Calculations with r2SCAN in VASP determine the biaxial strain in the (100) plane at which the density of Ti3NbO8 (C2/m) comes to 4.757 g/cm³, within 0.009 g/cm³. The choice of setting is restricted to -2.4, -1.2, 0, +1.2 and +2.4 %.

Starting at 0 % gives 4.660 g/cm³.

Because stretching a crystal usually lowers its density, a value that is too low calls for a move to -2.4 %. That setting gives 4.753 g/cm³.

The target 4.757 g/cm³ is met within the tolerance, which ends the search after two runs.